Using PET-MAD-S 1.6 in UPET, I searched for the share of Al replaced by Ga at which ThAlRh (P-62m) has a volume per atom of 20.65 Å³, within 0.02 Å³. The answer has to come from runs at 0, 33.3, 66.7 and 100 %, as I cannot run at any other setting.

At 66.7 %, the first run gives 20.40 Å³. Since the result is too low and one run cannot show the direction, I ran a second calculation at 33.3 %. The result is 20.53 Å³. The linear estimate from the last two runs is about 2 %. I used 0 %, the nearest setting available, and it gives 20.65 Å³. The result meets the target of 20.65 Å³ within the tolerance, so the search ends after three runs.